The question was at which biaxial strain in the (001) plane the volume per atom of Co2Ni2Si3Ge (Pm) comes to 12.28 Å³, within 0.02 Å³. We answered it with WC calculations in SIESTA 5.4.2. Only the settings 0, +0.8, +1.6 and +2.4 % can be computed.

At 0 %, the first calculation gave 12.06 Å³. So far the result is too low. It is known that stretching a crystal usually gives it more volume. The search therefore moves to +1.6 %. There the value is 12.27 Å³. This lies within the tolerance of the target value. No further runs are needed.